# Which biaxial strain in the (0001) plane gives CaMg2N2 (P-3m1) the wanted bulk modulus

Here I determine the biaxial strain in the (0001) plane at which CaMg2N2 (P-3m1) reaches a bulk modulus of 122.42 GPa, within 0.80 GPa, by calculation with PBEsol in Quantum ESPRESSO. Runs are only possible at -2.4, -1.6, -0.8 and 0 %.

I start at 0 %, which gives 106.99 GPa. Starting from the extreme setting gave a value that is too low, so I move inward to -1.6 %. The result is 117.48 GPa. I draw a straight line through the last two results. It meets the target near -2.35 %, so I run at -2.4 %, the closest setting, and get 122.50 GPa. The result lies within the tolerance, and I end the search.